Determination of the biaxial strain in its plane that sets the minimum direct gap of PtSe2 (single layer)

For PtSe2 (single layer), the biaxial strain in its plane is varied until the minimum direct gap equals 1.27 eV within 0.02 eV. Each run uses PBE in GPAW. For this search, runs are limited to 0, +1.2, +2.4 and +4.8 %.

Run 1 is made at 0 %. Result: 1.49 eV.

The first run used the outermost setting and gave a value that is too high. Only settings on one side remain, so the next run uses +2.4 %. It gives 1.26 eV.

This is within the tolerance of the target, and the search stops after two runs.

Interpolated between the calculated points, exactly 1.27 eV lies at about +2.30 %.